## Which biaxial strain in the (0001) plane gives HfTi4Se10 (P-3m1) the wanted strain normal to the plane

For HfTi4Se10 (P-3m1), we vary the biaxial strain in the (0001) plane and calculate the strain normal to the plane with PBE+D3(BJ) in GPAW until it meets -0.6 %, within 0.1 %. The search is limited to the settings -2.4, -1.2, +1.2 and +2.4 %.

A first run at +2.4 % returns -1.2 %. Because a crystal that is stretched in a plane usually gets thinner across it, a result that is too low points to +1.2 % as the next setting. That run gives -0.6 %. The target of -0.6 % is met within the tolerance, so no further run is needed.